The task was to determine at which strain along [11-20] under uniaxial stress SrMg2N2 (P-3m1) has a uniaxial stress of -2.18 GPa to within 0.30 GPa. I answered it with PBEsol runs in SIESTA 5.4.2. Calculations can be carried out at -1.6, -0.8, +0.8 and +1.6 % and at no other setting.

I started at -0.8 % and obtained -1.30 GPa.

So far the result is too high. It is known that more stretching needs more tensile stress. On that basis I continued with -1.6 %, which gave -2.67 GPa.

I found no setting that gives -2.18 GPa within the tolerance. The settings -1.6 % and -0.8 % are adjacent, and their results lie on either side of the target without reaching it. Of the two, -1.6 % comes closest with -2.67 GPa. Interpolating linearly, the target would be reached at about -1.31 %.